Sought is a crystal among 10 crystals that contain aluminium whose band gap lies within 0.10 eV of 2.94 eV. Calculations use r2SCAN in the unnamed plane-wave code, one candidate after another. The crystal structures were relaxed beforehand with another method, rVV10.

The table gives the known mean atomic mass of the candidates:

```
candidate  structure  mean atomic mass (u)
AlB3N4          C2/m                 14.43
AlB3N4          Amm2                 14.43
AlB2N3          Amm2                 15.10
ZnAl2P2I2        R3m                 62.16
AlB3As4         Amm2                 44.89
AlB3Sb4         Amm2                 68.31
AlBAsN          P3m1                 31.68
AlB3P4          Amm2                 22.91
AlBSb2          C2/m                 70.33
AlB3Sb4         C2/m                 68.31
```

Among crystals that contain aluminium, a higher mean atomic mass has mostly gone with a smaller band gap in earlier results, so the search uses this as a guide.

The first candidate is AlB3Sb4 (C2/m), with a band gap of 0.00 eV. Too low. Next is AlB3N4 (C2/m), chosen for its lower mean atomic mass of 14.43 u, and it gives 3.20 eV. The straight line through the last two points meets the target at a mean atomic mass near 18.81 u. The candidate closest to this is AlB2N3 (15.10 u): 2.95 eV. Since this result meets the target within the tolerance, this crystal is the answer.